Among 12 crystals of three elements, which reaches a density of states near the Fermi level of 0.626 states/eV per atom to within 0.020 states/eV per atom? VASP calculations with PBEsol, one candidate at a time, will tell.

For every candidate, the volume per atom is already available from previous calculations and is listed below.

| candidate | structure | volume per atom (Å³) |
|---|---|---|
| Cu3Sn2Sb2 | Cm | 19.71 |
| Ga3AsN2 | I-4m2 | 14.55 |
| MnAlPd2 | Heusler | 14.13 |
| MgNi2Sn | Heusler | 14.14 |
| Na5Cd2As3 | I4/mmm | 23.30 |
| TiPtSi2 | Pmmm | 13.93 |
| BaSiGe | R3m | 27.96 |
| ErNiSb | half-Heusler | 20.42 |
| VWC2 | P-3m1 | 9.80 |
| CuAu2Sn | P4mm | 17.33 |
| Al2Cu2Pt | R3m | 13.65 |
| RuWC | R3m | 11.51 |

Among crystals of three elements, a larger volume per atom has mostly gone with a lower density of states near the Fermi level in earlier results, and the search uses this.

CuAu2Sn comes first and gives 0.279 states/eV per atom.

The result is below the target. We move to a smaller volume per atom and take MgNi2Sn (14.14 Å³), which gives 0.489 states/eV per atom.

From the last two results, a linear estimate puts the target near a volume per atom of 12.06 Å³. The next candidate is therefore RuWC, with 11.51 Å³. It gives 0.612 states/eV per atom.

It meets the target 0.626 states/eV per atom, and the search ends with this crystal.